The question addressed was at which strain along [11-20] under uniaxial stress the volume per atom of NbWSe2S2 (P-6m2) attains 19.48 Å³, within 0.02 Å³. It was answered by PBE+D3(BJ) calculations performed with GPAW 26.7.0. The accessible settings are restricted to -1.5, 0, +1.5 and +3 %, and no runs are possible at any other value.

The starting point was 0 %, for which 19.16 Å³ was found. So far the result is too low. It is known that stretching a crystal usually gives it more volume. Accordingly, +1.5 % is chosen as the next setting, and 19.32 Å³ is obtained. According to a straight line through the last two runs, the target lies at about +3.0 %. The closest setting available, +3 %, gave 19.48 Å³. This lies within the tolerance, and the search is ended.

A record of the runs, in the order in which they were made, is given below.

```
strain (%),volume per atom (Å³)
0,19.16
1.5,19.32
3,19.48
```